**Biaxial strain in the (001) plane and the in-plane stress of LaTaPb2O6 (C2/m)**

The biaxial strain in the (001) plane is sought at which the in-plane stress of LaTaPb2O6 (C2/m) comes to −3.8 GPa, to within 0.5 GPa. Runs use PBEsol with VASP. The answer is limited to the computed settings, which are -3, -1.5, +1.5 and +3 %.

The first run, at +3 %, gives 3.4 GPa. The last result is too high. As more stretching needs more tensile stress, the next candidate is +1.5 %, whose run gives 1.9 GPa. The last two results, joined by a straight line, point to about −4.2 %. At −3 %, the nearest setting, the result is −4.8 GPa. The results at −3 % and +1.5 % enclose the target, so the search continues at −1.5 %, with −2.2 GPa. Settings −3 % and −1.5 % are adjacent and their results enclose the target of −3.8 GPa. Neither lies within the tolerance, so the search ends without a match. The nearest result is −4.8 GPa, from −3 %. Interpolating linearly gives about −2.4 %.